Tuning the density of TiH2 (fluorite) through the pressure

The aim of this part of the work was to locate the pressure for which the density of TiH2 (fluorite) equals 4.062 g/cm³ within a tolerance of 0.010 g/cm³. The calculations were carried out with PET-OMat-S in UPET. Since runs are possible only at 0, 3, 6 and 9 GPa, the answer is restricted to these values.

At 3 GPa, the initial run gives 3.918 g/cm³. It is known that pressure raises the density. As the current result was too low, this pointed to 6 GPa as the next setting, and the run there gave 3.998 g/cm³. The straight line defined by the last two results crosses the target at approximately 8.4 GPa, so the next run was made at 9 GPa, the nearest available setting. It yields 4.055 g/cm³. This is close enough to the target of 4.062 g/cm³ to fall within the tolerance, which ended the search.